We determine the biaxial strain in the (001) plane at which BaHg (CsCl type) has a Fermi velocity of 6.443 ×10⁵ m/s. The tolerance is 0.010 ×10⁵ m/s. Calculations use PBE as implemented in VASP. Calculations are available only at -1, 0, +1 and +2 %.

Our first run uses 0 % and returns 6.416 ×10⁵ m/s.

The first value is too low. To learn which way to move, we run at +1 %. This gives 6.314 ×10⁵ m/s.

The change moved away from the target. The next run is on the opposite side, at −1 %. This yields 6.446 ×10⁵ m/s.

With this result inside the tolerance, the search stops.

The exact value 6.443 ×10⁵ m/s corresponds to roughly −0.90 %, by interpolation between the runs.